# Screening point defects in crystals that contain germanium by maximum gap near the Fermi level

Using PBEsol in VASP 6.6.1, we calculate the maximum gap near the Fermi level of 9 point defects in crystals that contain germanium one at a time until one comes to 0.61 eV, within 0.10 eV. For each candidate, the change in volume per atom is available from previous calculations and is listed below.

```
candidate,crystal structure,defect,change in volume (%)
GeSn3O8,Pmmm,"Al-doped, cell of 24 atoms",-2.91
CdGeP2,I-42d,"Au-doped, cell of 32 atoms",-1.02
ZrPtGe,half-Heusler,"Ag-doped, cell of 24 atoms",0.61
Si3Ge3N8,Pm,"S-doped, cell of 28 atoms",4.60
Si2GeSn3N8,Imm2,"Sb-doped, cell of 28 atoms",1.03
ScTaSiGeO8,I-4m2,"Zr-doped, cell of 48 atoms",1.34
GeCS4,I-4,"Al-doped, cell of 30 atoms",-0.88
Si5GeN8,I-4,"S-doped, cell of 28 atoms",4.70
GeC3O8,C2,"B-doped, cell of 24 atoms",2.73
```

Earlier results for point defects in crystals that contain germanium show that those with a larger change in volume per atom mostly have a larger maximum gap near the Fermi level, and we use this to guide the choice. B-doped GeC3O8 goes first, with a maximum gap near the Fermi level of 4.08 eV. The result is above the target, so we pick a crystal with a smaller change in volume per atom. Au-doped CdGeP2, at -1.02 %, gives 0.62 eV. So this is the crystal in question, and no further candidates need to be checked.